To find the pressure that brings the minimum direct gap of H4C8N (P-1) to 1.339 eV, within a tolerance of 0.010 eV, a sequence of r2SCAN+D4 calculations was run with the unnamed code. In practice this question can only be addressed at 0, 1, 2 and 3 GPa, since these are the only settings at which runs are possible.

A calculation at 0 GPa provides the starting value of 1.621 eV. A value that is too high at the very end of the range leaves only the settings on one side to be tried, and the search accordingly moved to 1 GPa, where the result was 1.507 eV. The previous step fell short, though in the correct direction, and a run at 2 GPa beyond it gives 1.420 eV. Drawing a straight line through the last two points suggests roughly 2.9 GPa, so the run is made at the nearest setting, 3 GPa, which yields 1.344 eV. This lies within the tolerance, and the search ended there.